A target formation energy among crystals of space group Cm that contain carbon

The search covers 10 crystals of space group Cm that contain carbon for a formation energy of 0.313 eV/atom, within 0.050 eV/atom. Each candidate is run separately with PBEsol in SIESTA 5.4.2.

From earlier calculations, the candidates have the following volumes per atom:

| candidate | volume per atom (Å³) |
|---|---|
| Si5GeSnC3 | 14.846 |
| Si2GeC | 15.021 |
| Ti3Si3C5 | 10.204 |
| GePb2C | 25.116 |
| Ti7TaSiC3 | 14.413 |
| GeC | 12.509 |
| Si2Ge4Sn3C | 23.124 |
| Sb6C5O5 | 14.528 |
| TiNb5C5 | 11.840 |
| Ta3Si3C5 | 10.510 |

Since a larger volume per atom has mostly meant a higher formation energy for crystals of space group Cm that contain carbon in earlier results, the next candidate is picked by its volume per atom.

Starting with Ta3Si3C5, the calculated formation energy is 0.018 eV/atom.

Since the result falls short of the target, the next candidate is chosen with a larger volume per atom. This is Ti7TaSiC3, with a volume per atom of 14.413 Å³, and its calculation yields -0.470 eV/atom.

Ti7TaSiC3 breaks the rule of thumb and moves away from the target. Since volume per atom is not all that counts, the search goes on. To go up, the next choice is Si2Ge4Sn3C, whose volume per atom of 23.124 Å³ is larger. It gives 0.284 eV/atom.

That matches the target of 0.313 eV/atom, so this is the crystal sought, found after three runs.